# Finding the pressure that gives Al2O3 (corundum) a chosen band gap

Target: a band gap of 5.95 eV for Al2O3 (corundum), within 0.02 eV. The setting to vary is the pressure. All runs use PBE in the unnamed plane-wave code. Settings are fixed in advance. They are -2, -1, 0, 0.9, 2.1, 4.5, 9, 15, 22.5 and 30 GPa, and runs are possible at these only.

The search starts at 30 GPa. The result is 7.15 eV.
The first run used the setting at one end of the range. Its value was too high. Only settings on one side remain. The next run uses 4.5 GPa. It gives 6.08 eV.
The last two runs define a straight line. It meets the target near 1.40 GPa. The run is made at 0.9 GPa, the nearest setting, and gives 5.90 eV.
A straight line through the last two runs reaches the target at about 1.90 GPa. The nearest available setting is 2.1 GPa. It gives 5.96 eV.
This is within the tolerance. The search ends.